This entry determines, by PBE calculations in CP2K, the biaxial strain in the (10-10) plane at which SiGe (wurtzite) attains a minimum direct gap of 0.353 eV within 0.005 eV. Only the settings 0, +0.8, +1.6 and +2.4 % are open to calculation.

Beginning with 0 %, I get 0.409 eV. I began at an extreme setting, and the value came out too high. That leaves the settings on a single side, and of these I take +0.8 % next. The result is 0.382 eV.

The linear estimate through the last two points is +1.66 %. Taking the nearest available setting, +1.6 %, I obtain 0.350 eV. This result lies close enough to 0.353 eV, and the search ends after three runs.